The aim is the pressure at which Pd (fcc) has a product of resistivity and mean free path of 4.008 ×10⁻¹⁶ Ω m², within 0.007 ×10⁻¹⁶ Ω m². Runs with AM05 in Quantum ESPRESSO are used to find it. Runs are available only at 0, 2, 4, 6 and 8 GPa.

The run at 0 GPa comes first and gives 4.086 ×10⁻¹⁶ Ω m². The starting setting lay at the limit of the range, and its value exceeded the target. All remaining candidates lay on one side of it. 2 GPa was tried next and gave 4.054 ×10⁻¹⁶ Ω m².

By a straight line through the two latest values, the target lies at about 4.9 GPa. At 4 GPa, the nearest setting, the result is 4.008 ×10⁻¹⁶ Ω m². This is within the tolerance. The search ends after three runs.

All runs are listed below in the order in which they were carried out.

| pressure (GPa) | resistivity × mean free path (×10⁻¹⁶ Ω m²) |
|---|---|
| 0 | 4.086 |
| 2 | 4.054 |
| 4 | 4.008 |